Lattice parameter b of GaIn5Se6 (single layer) as a function of share of Se replaced by Te

We look for the share of Se replaced by Te at which GaIn5Se6 (single layer) has a lattice parameter b of 22.33 Å. A deviation of up to 0.08 Å is accepted. Each run is an AM05 calculation with SIESTA. Runs can be done at 0, 33.3, 66.7, 83.3 and 100 % and nowhere else. Any answer has to come from one of these settings.

We start at 83.3 %. The result is 22.03 Å. The result lies below the target. A second run at 33.3 % should show the direction. It gives 21.26 Å. We moved in the wrong direction. So we switch to the other side and try 100 %. The result is 22.31 Å. The result falls within the tolerance. The search is done, with three runs in total.